For GeO2 (rutile), the volume per atom depends on the biaxial strain in the (001) plane. Using rigid-ion Morse in LAMMPS, we search for the biaxial strain in the (001) plane that gives 9.66 Å³, within 0.03 Å³. Consider only -2, -1, 0, +1 and +2 %, since runs at any other setting are not possible here.

Start with 0 %. The result is 9.40 Å³. With the value too low, the next setting is chosen on the side indicated by the fact that stretching a crystal usually gives it more volume. This is +1 %, and the result is 9.53 Å³.

A linear estimate based on the last two runs gives about +2.0 %. At +2 %, the nearest available setting, the result is 9.67 Å³. This lies within the tolerance, and the search ends.